**Which biaxial strain in the (0001) plane gives Hf4SeS7 (P3m1) the wanted density**

The question is at which biaxial strain in the (0001) plane the density of Hf4SeS7 (P3m1) reaches 6.64 g/cm³, within 0.01 g/cm³. I answered it with PBE+D3(BJ) calculations in the unnamed code. The setup allows runs at -2.25, -1.5, -0.75 and 0 % and at no other settings.

The first setting is 0 %. The result is 6.39 g/cm³. The value so far is too low. Since stretching a crystal usually lowers its density, the next run was -0.75 %, which gave 6.47 g/cm³. The last two runs give a linear estimate of about -2.34 %. The next run is at -2.25 %, the nearest setting, and gives 6.64 g/cm³. That is within the tolerance of the target, so the search ends here.

The table lists every run from the steps above, in order.

```
strain (%)  density (g/cm³)
0                      6.39
-0.75                  6.47
-2.25                  6.64
```